10 crystals of space group I-43d. Looking for a mean nearest-neighbour distance of 3.04 Å (within 0.06 Å). One calculation per candidate, PBE in CP2K 2026.2.

Known mean atomic mass for each candidate:

| candidate | mean atomic mass (u) |
|---|---|
| Sr4P3 | 63 |
| Sr4As3 | 82 |
| Sr4Sn3 | 101 |
| Sr4Pb3 | 139 |
| Si3P4 | 30 |
| Si3N4 | 20 |
| Sn3N4 | 59 |
| Hf3N4 | 84 |
| Si3As4 | 55 |
| Sr4Bi3 | 140 |

For crystals of space group I-43d, a higher mean atomic mass mostly goes with a larger mean nearest-neighbour distance. That is from earlier results. We use it to pick the next candidate. Sr4Pb3 first. Result: 3.49 Å. Over target, so lower mean atomic mass next. Candidate Sr4Sn3, mean atomic mass 101 u. Result: 3.43 Å. The value is too high. With a lower mean atomic mass of 82 u, Sr4As3 is next and gives 3.16 Å. Too high. Next comes Sn3N4, whose mean atomic mass is lower at 59 u. Its result is 2.10 Å. Too low a result points to a higher mean atomic mass, and Sr4P3, at 63 u, is calculated next, yielding 3.07 Å. The crystal we looked for is found. The search ends.